Here 10 crystals that contain nitrogen are screened for a minimum direct gap of 0.8 eV, within 0.1 eV. The minimum direct gap of each candidate is computed separately with r2SCAN+rVV10 in VASP. The structures were not relaxed at the level used here. They were relaxed beforehand with rev-vdW-DF2.

The following table lists the mean atomic mass, which is known for every candidate.

| candidate | mean atomic mass (u) |
|---|---|
| AlB5P2N4 (Cm) | 17 |
| AlB2N3 (P6_3/mmc) | 15 |
| YAlBN3 (Cmcm) | 28 |
| B2SbN3 (P-3m1) | 31 |
| AlB3N4 (P-6m2) | 14 |
| AlB3P2N2 (P3m1) | 19 |
| AlGa2B3N6 (R3) | 24 |
| AlBN2 (C2/m) | 16 |
| AlInBN3 (Cmcm) | 32 |
| InBN2 (Pmmn) | 38 |

The choice of candidates rests on earlier results for crystals that contain nitrogen. In these, the minimum direct gap is mostly smaller where the mean atomic mass is higher.

The search starts with AlBN2, which gives 3.4 eV. The result is above the target. The next candidate, InBN2, has a higher mean atomic mass of 38 u and gives 0.8 eV. The target was 0.8 eV, and this result lies within the tolerance. This crystal is therefore the one that was sought.